**Setting the density of BaTi2SnS6 (P4/mmm) through the pressure**

The target is a density of 4.146 g/cm³ for BaTi2SnS6 (P4/mmm), with a tolerance of 0.005 g/cm³. The pressure is varied between runs, each calculated with PBE in VASP 6.6.1. At settings other than 0, 0.5, 1 and 2 GPa, no runs could be done.

Starting at 0 GPa, one obtains 4.109 g/cm³. The current result is too low, and pressure raises the density. This fixes the side on which the next setting is chosen. At 1 GPa the calculation gives 4.163 g/cm³. A straight line through the last two runs reaches the target at about 0.69 GPa. The nearest available setting is 0.5 GPa, which gives 4.136 g/cm³. Between the adjacent settings 0.5 GPa and 1 GPa the result passes the target of 4.146 g/cm³ without either value lying within the tolerance. The nearest result is that of 0.5 GPa, 4.136 g/cm³. Interpolating linearly, the target would be reached at about 0.69 GPa.

All runs of this section are collected in the following table in chronological order.

```
pressure (GPa)  density (g/cm³)
0                         4.109
1                         4.163
0.5                       4.136
```